Which of the crystals of space group I4/m has the wanted Debye temperature

Among 8 crystals of space group I4/m, we search for a Debye temperature of 512.69 K, with a tolerance of 10.00 K. The Debye temperature is calculated for one candidate after another, with PET-OMat-S in UPET.

The following table gives the mean nearest-neighbour distance of every candidate, taken from earlier calculations.

```
candidate  mean nearest-neighbour distance (Å)
Fe4Ni                                     2.46
CrPd4                                     2.75
CrNi4                                     2.46
Ta4NbC4                                   2.14
Nb4CN4                                    2.13
CrPt4                                     2.74
Co4W                                      2.47
ThAl4C4                                   2.07
```

I used a trend from earlier results for crystals of space group I4/m. In these, a larger mean nearest-neighbour distance mostly comes with a lower Debye temperature.

Our first candidate is CrPt4, with a calculated Debye temperature of 283.03 K.

The result is below the target. The next candidate should have a smaller mean nearest-neighbour distance. We choose Ta4NbC4, at 2.14 Å. It gives 505.76 K.

This is within the tolerance of the target. So this is the crystal we were looking for.